We looked for the biaxial strain in the (0001) plane at which the band gap of GaAlAs2 (P3m1) comes to 0.775 eV, allowing a tolerance of 0.010 eV. Each run used PBEsol in VASP. Calculations are available only at the following settings: -2.4, -1.6, -0.8 and 0 %.

At 0 %, the starting point, the result is 0.699 eV. The first run sat at one end of the available settings and its value came out too low. That leaves only the settings on one side, so the next run uses -0.8 %, which gives 0.780 eV. That is close enough to the target of 0.775 eV, and the search ends.